**Finding the biaxial strain in the (0001) plane that gives Hf6CoBi2 (P-62m) a chosen strain normal to the plane**

At which biaxial strain in the (0001) plane does the strain normal to the plane of Hf6CoBi2 (P-62m) equal 2.160 %, within 0.400 %? Calculations with PET-OMAD-S in UPET settle it. The search is limited to -3, -1.5, +1.5 and +3 %. Runs cannot be made at any other setting.

First run: at +3 %, the value is -3.403 %. The value so far is too low. It is known that a crystal that is stretched in a plane usually gets thinner across it. The next setting is therefore +1.5 %. It gives -1.848 %.

The last two runs suggest, on a straight line, a setting of about -2.4 %. The nearest available one is -3 %. At -3 %, the value is 4.020 %. A straight line through the last two runs reaches the target at about -1.6 %. The nearest available setting is -1.5 %. It gives 1.920 %. The target is met. The search ends here, after four runs.